Among 12 crystals of four elements, I searched for one whose band gap equals 3.155 eV to within 0.100 eV, using PBE calculations in GPAW, one candidate at a time. Prior to these calculations, the crystal structures were relaxed with PBEsol. The table below gives the known mean atomic mass for every candidate.

```
candidate,mean atomic mass (u)
ZrHf2SnO8 (P1),57.91
AlGa2InO6 (R3),37.72
CoPtSi2Ge2 (R-3m),75.91
Al3Ga3PN5 (P1),32.59
ZrHfSn2Se8 (C2),94.91
In2Co3Pd3Bi2 (Pmm2),114.37
Li2WGeS6 (R3),46.27
Cu2ZnSnSe4 (I-42m),78.38
Li2ZrMoO6 (R3),29.70
KLaZr2O6 (P4/mmm),45.64
Hf2TiSiO8 (I-4m2),46.74
AlCoNiIr (Pmmm),84.21
```

To choose among the candidates, I relied on earlier results for crystals of four elements: in these, the band gap is mostly smaller where the mean atomic mass is higher.

The first candidate is Li2WGeS6, whose band gap comes out as 0.000 eV. Because this is too low, I picked Li2ZrMoO6 next, with a lower mean atomic mass (29.70 u). The calculation yields 3.117 eV. With this result, the crystal meets the target value 3.155 eV, and no further candidates were needed.